Finding the pressure at which the minimum direct gap of SiGe (P3m1) is 1.15 eV, within 0.01 eV, took several G0W0@PBE calculations in VASP, which I describe below. For the structures, I took the ones previously relaxed with PBEsol. Runs are possible only at 0, 1, 2 and 4 GPa, so that is the set of settings to choose from.

My starting point was 0 GPa, and the result there was 1.11 eV.
Since the starting run sat at the extreme end of the range and its result was already too low, the search could only move the other way. I tried 1 GPa next and got 1.15 eV.
Since this lies within the tolerance, the search was complete after two runs.